The question addressed here is which of 8 point defects in crystals that contain ruthenium has a substitution energy of 3.222 eV, within 0.100 eV. The substitution energy is calculated with LDA in VASP, one candidate at a time. The table below gives, for each candidate, the change in volume per atom from earlier calculations.

| candidate | crystal structure | defect | change in volume (%) |
|---|---|---|---|
| TiNbAl2Ru4 | P4/mmm | Si-doped, cell of 32 atoms | -0.447 |
| TiAlRu2 | Heusler | Cd-doped, cell of 32 atoms | 1.230 |
| Al4Ni2AgRu | P4/mmm | Cu-doped, cell of 32 atoms | -1.377 |
| Sr2TiRuO6 | P4/mmm | La-doped, cell of 40 atoms | 0.267 |
| Hf2Ru2AsP | P-6 | Si-doped, cell of 36 atoms | -0.198 |
| Al8Cu3Ru | C222 | Zn-doped, cell of 36 atoms | 0.869 |
| AlRu | CsCl type | Hg-doped, cell of 32 atoms | 1.727 |
| MnRu2Sb | Heusler | Co-doped, cell of 32 atoms | -0.458 |

Within point defects in crystals that contain ruthenium, earlier results show a higher substitution energy mostly accompanying a larger change in volume per atom, which guides the selection.

Starting with La-doped Sr2TiRuO6, the calculation gives a substitution energy of -1.650 eV. As the value falls short of the target, the next candidate is chosen with a larger change in volume per atom. This is Hg-doped AlRu (1.727 %), which yields 3.261 eV. This crystal is therefore the one sought, and the search ends.